**Which of the crystals of space group R-3m has the volume per atom we want**

Here we have 10 crystals of space group R-3m, and we want the one whose volume per atom is 12.59 Å³, give or take 0.70 Å³. The volume per atom of each candidate gets calculated with PET-OMAD-S in UPET, one after the other. Each candidate comes with a known mean atomic mass:

| candidate | mean atomic mass (u) |
|---|---|
| CaMgO2 | 24 |
| InAlN2 | 42 |
| CdSnSe2 | 97 |
| YZrN2 | 52 |
| Nb2SiC | 56 |
| ZrHf4C5 | 87 |
| Cs2O | 94 |
| Mg3In2 | 61 |
| AgBiTe2 | 143 |
| CdZnS2 | 60 |

Going by earlier results for crystals of space group R-3m, those whose mean atomic mass is higher mostly have a volume per atom that is larger. That steers the next pick. First up is Cs2O, at 33.37 Å³. The value is too high. A crystal with a lower mean atomic mass is taken next, CaMgO2 (24 u), and gives 11.40 Å³. A straight line through the last two results puts the target at a mean atomic mass of about 28 u. Of the candidates left, InAlN2 is nearest, at 42 u, and gives 10.38 Å³. That didn't go as expected. With InAlN2 we landed further from the target, so clearly the mean atomic mass isn't all that matters. To bring the result up toward the target, we choose a higher mean atomic mass: YZrN2 with 52 u, giving 12.82 Å³. So the search is over, since this crystal is the one being looked for.